Exercise: adjusting the strain along [0001] under uniaxial stress to set the band gap of Li2HfWO6 (R3)

At what strain along [0001] under uniaxial stress does the band gap of Li2HfWO6 (R3) reach 4.790 eV, to within 0.006 eV? We answer this with calculations using HSE06@PBE in GPAW 26.7.0. Before these calculations, all structures were relaxed using PBE. The runs are restricted to 0, +1.2, +2.4 and +3.6 %, and no other settings can be used.

At 0 %, the first calculation gives 4.865 eV. At the extreme setting the value is too high. With no setting further out to try, the search has to continue on the opposite side, and +2.4 % is the next candidate. Its result is 4.801 eV. We are getting closer but have not yet reached the target. A run further on, at +3.6 %, gives 4.769 eV. The target of 4.790 eV lies between the results for +2.4 % and +3.6 %, which are neighbouring settings, but neither result falls within the tolerance. The closer of the two is +2.4 %, with 4.801 eV. A straight line between the two results would reach the target at about +2.8 %.

All of the runs mentioned in this section are set out in the table below, in order of when they were carried out.

| strain (%) | band gap (eV) |
|---|---|
| 0 | 4.865 |
| 2.4 | 4.801 |
| 3.6 | 4.769 |